# Finding among films with (10-10) faces that contain oxygen a crystal with a given minimum direct gap

This search looks among 10 films with (10-10) faces that contain oxygen for one whose minimum direct gap equals 3.787 eV, within 0.100 eV. Candidates are calculated one after the other with r2SCAN in VASP.

Earlier calculations provide the mean nearest-neighbour distance for every candidate, as shown in the following table.

```
candidate         crystal structure    film  mean nearest-neighbour distance (Å)
YAuO2(10-10)               P6_3/mmc   9.2 Å                                2.066
MgO(10-10)                 wurtzite   5.7 Å                                1.891
ZnO(10-10)                 wurtzite   8.4 Å                                1.905
ScAl2GaO6(10-10)              P-3m1  10.9 Å                                1.873
KAlMo2O8(10-10)               P-3m1   9.7 Å                                1.809
HfGeO4(10-10)                P6_3mc   5.2 Å                                1.767
LiGaPb2O6(10-10)              P-31m  14.0 Å                                1.974
GaSiO3(10-10)                 P-31m   8.1 Å                                1.732
SiO2(10-10)                     R32   4.6 Å                                1.602
HfSiO4(10-10)                P6_3mc   5.1 Å                                1.685
```

Among films with (10-10) faces that contain oxygen, a larger mean nearest-neighbour distance has mostly gone with a smaller minimum direct gap in earlier results. This trend guides the choice of candidates.

The search begins with SiO2(10-10), which gives 4.452 eV.

Since the value is too high, a candidate with a larger mean nearest-neighbour distance is chosen next. This is HfSiO4(10-10), whose mean nearest-neighbour distance is 1.685 Å, and its result is 5.275 eV.

Contrary to the rule of thumb, HfSiO4(10-10) lies further from the target than the previous candidate. This shows that the mean nearest-neighbour distance is not the only factor, and the search goes on. To bring the value down, the next candidate should have a larger mean nearest-neighbour distance. The choice is HfGeO4(10-10), at 1.767 Å, which gives 1.583 eV.

From the last two points, a straight line predicts a mean nearest-neighbour distance of roughly 1.718 Å. The nearest remaining crystal is GaSiO3(10-10), with 1.732 Å. It yields 3.758 eV.

This value matches 3.787 eV within the tolerance, so this crystal is the one that was looked for.